# Screening of crystals that contain silicon for a specified Debye temperature

Which of the 14 crystals that contain silicon has a Debye temperature of 182.96 K, within 10.00 K? To answer this, candidates were calculated one after another with CHGNet 0.3.0 in the chgnet package.

For reference, the previously calculated mean nearest-neighbour distance of each candidate is given in the table.

| candidate | mean nearest-neighbour distance (Å) |
|---|---|
| SiGe (rock salt) | 2.5964 |
| TiZn2Ni2SiO8 (Imm2) | 1.8500 |
| SiO2 (P4_2/mnm) | 1.7795 |
| WSi2 (P6_222) | 2.5583 |
| TaSi2 (P6_222) | 2.5791 |
| SiGe3C4 (P-43m) | 1.9373 |
| NbSi2 (P6_222) | 2.5858 |
| FeSi (P2_13) | 2.3404 |
| SiSn (zinc blende) | 2.6233 |
| Si5Ge3 (Amm2) | 2.3913 |
| ZrWSi2O8 (Pm) | 1.8876 |
| CoSi2 (fluorite) | 2.3224 |
| Hf2SiPbO8 (P2) | 1.9246 |
| ZnSiN2 (P3m1) | 1.7971 |

The selection relied on a trend seen in earlier results for crystals that contain silicon, in which a larger mean nearest-neighbour distance usually accompanies a lower Debye temperature.

CoSi2 was calculated first, with a Debye temperature of 328.34 K. To lower the value, a candidate with a larger mean nearest-neighbour distance was selected. WSi2, with 2.5583 Å, gave 197.04 K. Linear estimation from the two most recent results points to a mean nearest-neighbour distance of about 2.5836 Å. Among the remaining crystals, NbSi2, with 2.5858 Å, is closest and gave 301.99 K. Against expectation, NbSi2 took the value further from the target. The mean nearest-neighbour distance therefore does not determine the outcome on its own, and the search proceeded. With the result above the target, the search moved to SiSn, whose mean nearest-neighbour distance is larger at 2.6233 Å, and obtained 190.55 K. As the value lies within the tolerance, this is the crystal sought, found after four runs.